# V3Si (Pm-3n): finding the right pressure for a target lattice parameter a

So for V3Si (Pm-3n), we're looking for the pressure where the lattice parameter a comes out at 4.601 Å, within 0.004 Å. The runs are r2SCAN, done in VASP 6.6.1. The choices are 0, 4, 8 and 12 GPa. Those are the only settings we can run.

First run: 0 GPa. Result: 4.682 Å. Right now we are too high. Here is the physics: pressure usually shortens the lattice parameters. That points to 4 GPa. The result is 4.653 Å. Put a straight line through those two points. The target sits at roughly 11.2 GPa. We run 12 GPa, the nearest setting, and get 4.601 Å. This one is within the tolerance. So we are finished. It took three runs.